Tuning the lattice parameter a of Co3NiSi4 (R3) by pressure

Using PBEsol in VASP, we looked for the pressure at which the lattice parameter a of Co3NiSi4 (R3) comes to 6.2139 Å, allowing a deviation of 0.0020 Å. Calculations are available only at 0, 1.5, 3 and 6 GPa, so the answer is limited to these settings.

We started at 3 GPa, which gives 6.1895 Å.

Given that pressure usually shortens the lattice parameters, a value that is too low points toward 1.5 GPa, and the run there gave 6.2021 Å.

A straight line through the last two runs reaches the target at about 0.1 GPa. The nearest available setting is 0 GPa, which gives 6.2153 Å.

This is within the tolerance, which ends the search after three runs.